The task was to identify which of 17 crystals that contain aluminium has a minimum direct gap of 3.10 eV within 0.10 eV. The minimum direct gap was computed successively for individual candidates with PBEsol in Quantum ESPRESSO. The mean nearest-neighbour distance of each candidate, known from earlier calculations, is listed in the following table.

| candidate | mean nearest-neighbour distance (Å) |
|---|---|
| Al5GaP6 (P-4m2) | 2.37 |
| LiAlTe2 (R3m) | 2.58 |
| Al2GaN3 (P4/nmm) | 2.02 |
| Al3BN4 (P-43m) | 1.74 |
| Sc3AlN4 (Pmmm) | 2.16 |
| Al4SbAs2P (I-4) | 2.44 |
| Al3P2N (I-4m2) | 2.16 |
| YAlO3 (cubic perovskite) | 1.99 |
| Al2GaAs3 (Imm2) | 2.46 |
| Al2In2AsP3 (Pmm2) | 2.43 |
| AlIn2As3 (P3m1) | 2.54 |
| ScAlO3 (Imma) | 1.92 |
| AlCuBrN (I2_12_12_1) | 2.02 |
| HfAl2PbO6 (P4/mmm) | 1.98 |
| Al5GaP6 (P31m) | 2.36 |
| AlIn2As3 (Imm2) | 2.51 |
| Al2GaN3 (Imm2) | 1.90 |

Earlier results establish a tendency within crystals that contain aluminium: those with a larger mean nearest-neighbour distance mostly have a smaller minimum direct gap. The candidates were chosen with this in mind.

The calculation for Al3P2N, taken first, gives 0.79 eV.

The value lies below the target. The next candidate, Al3BN4, has a smaller mean nearest-neighbour distance of 1.74 Å and gives 3.25 eV.

To lower the result, we selected a crystal with a larger mean nearest-neighbour distance: ScAlO3, at 1.92 Å. Its calculation yields 3.52 eV.

The outcome for ScAlO3 does not follow the rule of thumb, suggesting that the mean nearest-neighbour distance accounts for only part of the variation. As the result exceeds the target, we turned to a crystal with a larger mean nearest-neighbour distance, namely Al2GaN3 (P4/nmm) (2.02 Å), which yields 2.38 eV.

Fitting a straight line to the last two points, the target corresponds to a mean nearest-neighbour distance near 1.96 Å. HfAl2PbO6, at 1.98 Å, is the nearest candidate left and yields 3.03 eV.

With the tolerance met, this crystal is identified as the one sought.